### Search over shear strain between [0001] and [1-100] for a target mean nearest-neighbour distance of AlGa2InS6 (R3)

The question addressed is at which shear strain between [0001] and [1-100] the mean nearest-neighbour distance of AlGa2InS6 (R3) reaches 2.4199 Å, within 0.0009 Å. This is answered by PET-OMat-S calculations in UPET 0.3.1. The choice of setting is confined to 0, +1.8, +3.6 and +5.4 %, as runs cannot be performed anywhere else.

A first run was made at 0 %, giving 2.4241 Å. The first run used an extreme setting and gave too high a value. The search can therefore proceed in one direction only, and +3.6 % is selected next. The result is 2.4135 Å.

A straight line through the last two runs reaches the target at about +1.4 %. The nearest available setting, +1.8 %, was run next and gave 2.4200 Å. As the target is reached within the tolerance, the search is stopped. Three runs were made in all.